**Matching a required density within a set of crystals of space group P3m1**

Among 9 crystals of space group P3m1, I look for a density of 6.5 g/cm³ within 0.1 g/cm³. Each candidate is calculated in turn with LDA in GPAW. For guidance, the table below gives the known mean atomic mass of each candidate.

```
candidate,mean atomic mass (u)
Al3Ga5S8,43
Al2BP3,26
Al2BSb3,72
GaB2As3,53
Al2BAs3,48
NaBSe2,48
GaBP2,36
GePbSeC,93
NbMoSe2S2,68
```

For crystals of space group P3m1, earlier results indicate that the density is mostly higher where the mean atomic mass is higher. This guides my choice.

For the first candidate, NaBSe2, the calculation gives 4.0 g/cm³.

With the result below the target, I move to Al2BSb3, whose mean atomic mass of 72 u is higher. The calculation gives 4.8 g/cm³.

The value lies below the target, so I select GePbSeC, with a higher mean atomic mass of 93 u. I find 8.1 g/cm³.

I conclude the search after three runs without finding the wanted crystal. The search rule, together with the computed values, places the required mean atomic mass between 72 u and 93 u, and none of the candidates not yet tried lies there. Of all results, the value for GePbSeC, 8.1 g/cm³, came closest.